Screening crystals that contain cadmium for a prescribed minimum direct gap

Among 12 crystals that contain cadmium, we seek one with a minimum direct gap of 0.41 eV within 0.06 eV. The minimum direct gap is calculated for one candidate at a time with HSE06 in VASP. All calculations were performed on structures previously relaxed at the r2SCAN level. The table below lists the previously known mean atomic mass of each candidate.

\begin{tabular}{lrr}
\hline
candidate & structure & mean atomic mass (u) \\
\hline
Cd3TeS2 & P3m1 & 88.2 \\
Zn3CdO4 & R-3m & 46.6 \\
Zn2CdHg3S6 & P3m1 & 86.4 \\
MgCd2Se2S & P3m1 & 73.2 \\
CdS & P6\_3mc & 72.2 \\
Rb2CdSeSO6 & R-3m & 44.6 \\
Na5Cd2As3 & I4/mmm & 56.5 \\
Zn2CdTe3 & P3m1 & 104.3 \\
Cd2HgTe2Se & P3m1 & 126.6 \\
Zn2CdHg3Se6 & P3m1 & 109.9 \\
Zn2CdHg3Te6 & P3m1 & 134.2 \\
Cd3SeS2 & Cm & 80.1 \\
\hline
\end{tabular}

Within crystals that contain cadmium, a higher mean atomic mass has mostly been found together with a smaller minimum direct gap in previous results, and this observation informs which candidate is examined next. Calculation of the minimum direct gap of Zn2CdHg3Se6, the first candidate, gives 0.60 eV. The value lies above the target. The next candidate, Cd2HgTe2Se, has a higher mean atomic mass of 126.6 u and gives 0.45 eV. Its result meets the target of 0.41 eV, so this is the crystal that was looked for.